### Which of the crystals that contain magnesium meets a target formation energy

Target: a formation energy of -2.6448 eV/atom, within 0.0800 eV/atom. Candidates: 10 crystals that contain magnesium. Method: PBE in GPAW 26.7.0, one candidate per run. From earlier calculations, the candidates have the following mean nearest-neighbour distances:

```
candidate	structure	mean nearest-neighbour distance (Å)
CaMg2Bi2	P-3m1	3.02
MgIn	P4/mmm	3.18
Y2MgGeS6	P-6m2	2.53
MgZnRh4O8	F-43m	2.04
Mg2Zn	R32	2.98
MgO	P6_3mc	1.99
MgSnSeS	Pmm2	2.67
SrMgCl4	R-3m	2.71
La2MgCu	P4/mmm	3.24
BaMgCdTeO6	F-43m	2.13
```

In earlier results for crystals that contain magnesium, those with a larger mean nearest-neighbour distance mostly have a higher formation energy. The choice of candidate follows this trend.

First calculated is CaMg2Bi2: -0.5574 eV/atom. Above the target. Next is MgO, whose mean nearest-neighbour distance is smaller at 1.99 Å, giving -2.5911 eV/atom. That matches the target of -2.6448 eV/atom, so this is the crystal sought. The search ends after two runs.